For 9 tin-doped crystals, the substitution energy is calculated with HSE06 in the unnamed plane-wave code, candidate by candidate, until one reaches 3.1 eV within 0.1 eV.

The following table lists the change in volume per atom for each candidate, taken from earlier calculations.

| candidate | crystal structure | defect | change in volume (%) |
|---|---|---|---|
| CuAsS | Pnma | Sn-doped, cell of 48 atoms | 0.920 |
| Ti5Se4 | I4/m | Sn-doped, cell of 27 atoms | 2.957 |
| Sc2O3 | C2/m | Sn-doped, cell of 30 atoms | 1.512 |
| LaGa2PtIr | Cmme | Sn-doped, cell of 30 atoms | 1.292 |
| AlPt3 | Cu3Au type | Sn-doped, cell of 32 atoms | 1.371 |
| HfSi2 | Cmcm | Sn-doped, cell of 30 atoms | 1.847 |
| InTe | rock salt | Sn-doped, cell of 32 atoms | 0.470 |
| SiB3 | Imma | Sn-doped, cell of 32 atoms | 2.516 |
| CuPd | CsCl type | Sn-doped, cell of 32 atoms | 1.505 |

In tin-doped crystals, the substitution energy is mostly higher when the change in volume per atom is larger, as earlier results show. The search uses this trend to pick candidates.

The first candidate is Sn-doped SiB3, with a substitution energy of 1.1 eV. Since the value is below the target, a crystal with a larger change in volume per atom is chosen next. This is Sn-doped Ti5Se4, at 2.957 %, and it gives 3.1 eV. This crystal meets the target of 3.1 eV, found after two runs.